What we set out to find was the strain along [1-100] under uniaxial stress that brought the transverse strain of SiC (R3m) to -0.121 % within 0.020 %, using Tersoff calculations in LAMMPS 22 Jul 2025. Only the settings -1.5, -0.75, +0.75 and +1.5 % are admissible for the calculations.

At -1.5 %, the starting point, the calculation gave 0.259 %. At this point the value was too high. We knew that a crystal that is stretched in one direction usually shrinks across it, so we moved to +0.75 %, which gave -0.122 %. This result was close enough to the target of -0.121 %, and the search ended after two runs.